Among 11 crystals of space group I-4, a crystal with a band gap of 2.1 eV, within 0.1 eV, was sought. Candidates were calculated one after another using RPBE in GPAW 26.7.0. Before these calculations, the structures had been relaxed with PBE. Each candidate is listed below with its mean atomic mass, which was known before the search.

| candidate | mean atomic mass (u) |
|---|---|
| TaOsSb2O8 | 62 |
| Mg4NbAlO8 | 25 |
| CaHfTiPbO6 | 57 |
| TaMoSb2O8 | 54 |
| Al4GaP5 | 33 |
| Ca2WMoO8 | 41 |
| Al4GaSb5 | 79 |
| MgZnSiSnN4 | 37 |
| TaReSb2O8 | 62 |
| Mg2SiSnN4 | 31 |
| CaMgWMoO8 | 39 |

Earlier results for crystals of space group I-4 showed that those with a higher mean atomic mass mostly had a smaller band gap. This guided the choice of candidates. The search began with TaReSb2O8, whose band gap came out as 0.0 eV. The value was too low. The search moved to a lower mean atomic mass with MgZnSiSnN4 (37 u), which gave 1.7 eV. A straight line through the last two results gave about 31 u for the mean atomic mass at the target. The candidate left closest to this was Mg2SiSnN4, at 31 u, and it gave 2.1 eV. The tolerance was met with this crystal, and the search ended.